Screening of crystals of four elements for a specified band gap

The question is which of 9 crystals of four elements has a band gap of 3.610 eV, within 0.100 eV. The band gap is calculated with PW91 in GPAW 26.7.0, one candidate at a time. The crystal structures used in these calculations had previously been relaxed with PBE.

The table below gives the known mean atomic mass of every candidate.

\begin{tabular}{lrr}
\hline
candidate & structure & mean atomic mass (u) \\
\hline
Ba2ZrPbO6 & P4/mmm & 67 \\
Zr2Rh2BiSb & R3m & 120 \\
BaSnAsI & Pmm2 & 114 \\
LaRe2SiC & Cmcm & 110 \\
Ti2SnPb3O9 & P-3m1 & 65 \\
PdPtSiGe & Pmn2\_1 & 101 \\
Al3As2PO12 & C2 & 25 \\
InTl2SbS4 & I-42m & 97 \\
ScZr2TaO8 & I-4 & 45 \\
\hline
\end{tabular}

For crystals of four elements, earlier calculations indicate that the band gap is mostly smaller where the mean atomic mass is higher. The search made use of this.

1. The initial candidate, Al3As2PO12, has a calculated band gap of 4.141 eV.
2. Since the value exceeds the target, the next candidate is ScZr2TaO8, whose mean atomic mass is higher at 45 u. Its result is 3.639 eV.

This crystal is therefore the one that was sought, and the search ended there.